This search looked among 12 crystals of space group P4_2/mnm for one with a minimum optical phonon frequency of 177 cm⁻¹, within 5 cm⁻¹. Candidates were calculated one after another using PET-MAD-S 1.6 in UPET 0.3.1.

For each candidate, the volume per atom from earlier calculations is given here.

| candidate | volume per atom (Å³) |
|---|---|
| WO2 | 10.99 |
| Zn2C | 12.36 |
| Li2TiF6 | 10.52 |
| ZnO | 12.31 |
| CdO | 16.93 |
| GeO2 | 9.32 |
| BeO | 7.09 |
| SiO2 | 7.79 |
| HfO2 | 12.53 |
| In2WO6 | 12.29 |
| ZrO2 | 12.86 |
| SnO2 | 12.08 |

In earlier results for crystals of space group P4_2/mnm, those with a larger volume per atom mostly had a lower minimum optical phonon frequency, and this trend guided the search.

The search began with Li2TiF6, whose minimum optical phonon frequency came out as 70 cm⁻¹. The value fell short of the target, so the search moved to a smaller volume per atom, taking BeO (7.09 Å³). It gave 178 cm⁻¹. This crystal met the target of 177 cm⁻¹ and was therefore the one sought.